## Matching a target Debye temperature within a set of crystals with the rock-salt structure

Which of 9 crystals with the rock-salt structure has a Debye temperature of 314.7 K, within 20.0 K? Candidates are calculated one after another with LDA, run in GPAW. Earlier calculations give the following values of mean nearest-neighbour distance for the candidates.

```
candidate  mean nearest-neighbour distance (Å)
MgO                                     2.0814
TaC                                     2.2046
NaF                                     2.2574
SrO                                     2.5378
CaO                                     2.3596
InN                                     2.2988
SnSe                                    2.9381
LaS                                     2.8858
ZrC                                     2.3156
```

Previous results for crystals with the rock-salt structure indicate that a larger mean nearest-neighbour distance mostly comes with a lower Debye temperature. Candidates were chosen with this in mind.

1. A first calculation, for NaF, gives 511.4 K.
2. To bring the result down, SrO is calculated next, with a larger mean nearest-neighbour distance of 2.5378 Å. It gives 452.8 K.
3. Since the last value exceeds the target, a candidate with a larger mean nearest-neighbour distance is chosen. LaS (2.8858 Å) gives 315.8 K.

The target of 314.7 K is met by this crystal. The search is complete after three runs.